The question is at which biaxial strain in the (10-10) plane the minimum direct gap of NaZr2BiO6 (R3) reaches 4.29 eV, within 0.02 eV, and HSE06@PBE calculations in GPAW are used to find it. The geometries used here come from an earlier relaxation with r2SCAN. Only -2, -1, 0, +1 and +2 % are available as settings for the runs.

Starting at 0 %, the calculation yields 4.52 eV. The value is above the target. With only one run there is no way to know which direction helps, so a second calculation at -2 % follows and yields 4.29 eV. That falls within the tolerance, so no further runs are needed.